## Which pressure gives CdPbH4 (P4/mmm) the wanted mean nearest-neighbour distance

This section looks for the pressure at which the mean nearest-neighbour distance of CdPbH4 (P4/mmm) is 2.1951 Å, within 0.0040 Å. All runs use PBE in VASP. Calculations can be carried out only at the following settings: 0, 2, 4, 6 and 8 GPa.

The first run, at 0 GPa, gives 2.2818 Å. At this stage the value is too high. Given that pressure usually brings the atoms closer together, 2 GPa is the setting to try next, and it gives 2.2531 Å. A straight line through the last two runs reaches the target at about 6.0 GPa. The nearest available setting is 6 GPa, which gives 2.2070 Å. A run further on, at 8 GPa, follows because the last step went the right way but stopped short. It gives 2.1877 Å. Results for the neighbouring settings 6 GPa and 8 GPa lie on either side of the target of 2.1951 Å, and both miss the tolerance. Closest is 8 GPa, which gives 2.1877 Å. A linear estimate between the two puts the target at about 7.2 GPa.

Below, each run described above appears in the sequence in which it was performed.

| pressure (GPa) | mean nearest-neighbour distance (Å) |
|---|---|
| 0 | 2.2818 |
| 2 | 2.2531 |
| 6 | 2.2070 |
| 8 | 2.1877 |